CuI (zinc blende): determination of the biaxial strain in the (111) plane that yields a specified volume per atom

At which biaxial strain in the (111) plane does CuI (zinc blende) attain a volume per atom of 29.24 Å³, within 0.07 Å³? The question was addressed by a series of PBE calculations in SIESTA 5.4.2. Runs can be carried out at -2, -1, 0, +1 and +2 % and at no other settings.

The first run, at 0 %, gave 29.60 Å³. It is known that stretching a crystal usually gives it more volume. Because the current value is too high, −2 % was chosen next, and it yielded 28.91 Å³. A linear estimate from the last two results places the target near −1.0 %. The closest available setting is −1 %, which gave 29.25 Å³. The required value of 29.24 Å³ is reproduced within the tolerance. No further settings were tried.